The question was at which share of C replaced by Ge the lattice parameter a of SiC (wurtzite) comes to 3.916 Å, within 0.040 Å. We answered it with PBE calculations in VASP. Calculations are available only at 0, 50, 75 and 100 %.

The starting point was 50 %, which gave 3.462 Å. The value was too low, but one run cannot show the direction. We therefore ran a second calculation at 100 % and obtained 3.941 Å. This meets the tolerance. In total, the search required two runs. Between the runs, the value of 3.916 Å would be reached at roughly 97.4 %.